I wanted one of 10 single layers with an ionisation energy of 5.09 eV, within 0.05 eV. The candidates were calculated one by one with PBEsol+D3(BJ) in SIESTA. The atomic positions and cells were relaxed with PBE+D3(BJ) first, and the calculations here were run on those structures.

These are the band gap values from earlier calculations, one per candidate:

\begin{tabular}{lr}
\hline
candidate & band gap (eV) \\
\hline
InCuP2Se6 & 0.6 \\
BiSb3Te4Se2 & 0.7 \\
BiSbTeSe2 & 0.9 \\
Bi2Te2S & 1.0 \\
MgCdCl4 & 4.3 \\
SnSeS & 0.9 \\
BiSbTe3 & 0.8 \\
Tl2O & 0.8 \\
GaSe & 2.1 \\
InSe & 1.7 \\
\hline
\end{tabular}

Among single layers, the earlier data show band gap and ionisation energy mostly rising together: a larger band gap usually means a higher ionisation energy. The choice of candidates follows that.

The first calculation is for Bi2Te2S. It gives 5.47 eV.

That's above the target. Next is InCuP2Se6, whose band gap is smaller at 0.6 eV, and it gives 4.97 eV.

The linear estimate from the last two results is a band gap of about 0.7 eV. BiSb3Te4Se2 comes closest among those left, with 0.7 eV, and gives 5.11 eV.

This crystal fits 5.09 eV, which means the search is over after three runs.